### Tuning the density of WO3 (ReO3 type) through the biaxial strain in the (111) plane

The question is at what biaxial strain in the (111) plane the density of WO3 (ReO3 type) equals 6.89 g/cm³, give or take 0.01 g/cm³. Each run is a PBEsol+SOC calculation in the unnamed plane-wave code. Calculations can be done at 0, +1.2, +2.4 and +3.6 % and at no other setting.

At 0 %, the result is 7.03 g/cm³.

So far the result is too high. We know that stretching a crystal usually lowers its density. That points to +1.2 %, which gives 6.96 g/cm³.

Going by a straight line through the last two results, the target should be near +2.4 %. At +2.4 %, the nearest setting, we get 6.89 g/cm³.

Close enough to the target of 6.89 g/cm³. The search ends after three runs.

The table below lists every run so far, earliest first.

| strain (%) | density (g/cm³) |
|---|---|
| 0 | 7.03 |
| 1.2 | 6.96 |
| 2.4 | 6.89 |